## Finding the right biaxial strain in the (0001) plane for a chosen mean nearest-neighbour distance in NbVC2 (P-6m2)

We look for the biaxial strain in the (0001) plane that gives NbVC2 (P-6m2) a mean nearest-neighbour distance of 2.145 Å, within 0.002 Å. Each run is a MACE-MPA-0 calculation in MACE 0.3.16. Runs were possible at a fixed set of settings only. These were -4.5, -3, -1.5 and 0 %.

The search begins at −1.5 %, with a result of 2.160 Å. The current value is too high. Here the physics helps, since stretching a crystal usually moves its atoms apart. The next setting is therefore −4.5 %. It gives 2.139 Å. A linear estimate puts the target at roughly −3.6 %. We try −3 %, the nearest setting, and get 2.149 Å. The best the search can offer is −3 %, with 2.149 Å. It is not within the tolerance. The target of 2.145 Å lies between the results for the neighbouring settings −4.5 % and −3 %. On a straight line between those results, it would be reached at about −3.6 %.